The target is a density of 8.288 g/cm³ for LaCo5 (P6/mmm), within 0.004 g/cm³. The setting to vary is biaxial strain in the (11-20) plane. Each run uses PET-OMat-S in UPET. The settings at which a calculation may be performed are restricted to -0.8, 0, +0.8 and +1.6 %.

Start at -0.8 %. The result is 8.329 g/cm³. So far the result was too high. It is known that stretching a crystal usually lowers its density. That pointed to 0 % as the next setting. The run gave 8.285 g/cm³. The target is met within the tolerance. That ends the search after two runs.